### Finding a crystal with a given volume per atom among crystals that contain aluminium

This study searches among 9 crystals that contain aluminium for one with a volume per atom of 17.9 Å³, to within 0.4 Å³, calculating candidates one by one with PET-MAD-S 1.6 in UPET 0.3.1.

For all candidates, the mean atomic mass is known in advance, as shown below.

| candidate | structure | mean atomic mass (u) |
|---|---|---|
| Al3GaP4 | Pm | 34 |
| AlIn4Sb2P3 | Cm | 82 |
| YSc4Al2InN8 | Cm | 34 |
| YAlGaN3 | Imm2 | 38 |
| Al3Ga5N8 | P1 | 34 |
| AlAg | C2/m | 67 |
| AlBAs2 | Cm | 47 |
| Al3Rh | Cu3Au type | 46 |
| Ti3AlGe2 | P6_3/mmc | 53 |

The search is guided by a trend seen in earlier results for crystals that contain aluminium, where a higher mean atomic mass mostly comes with a larger volume per atom.

1. Starting with Al3Rh, we obtain 14.0 Å³.
2. The result lies below the target, so the next choice is Ti3AlGe2, with a higher mean atomic mass of 53 u. This gives 17.7 Å³.

The result falls within the tolerance, so this crystal is the one sought, found after two runs.